Calculations with PBEsol in GPAW 26.7.0 determine at which thickness of a film with (001) faces the electron affinity of SrF2 (Pnma) comes to 1.036 eV within 0.010 eV. The available settings are limited to 3.7, 7.4, 11.1 and 14.8 Å.

The search begins at 14.8 Å, which gives 1.011 eV. Because the first run already sits at the end of the available range and its result is too low, the search continues on the one remaining side with 7.4 Å, which yields 1.149 eV. The target lies between the results at 7.4 Å and 14.8 Å, so we next run 11.1 Å, which lies between them. It gives 1.039 eV. This satisfies the tolerance, and the search concludes.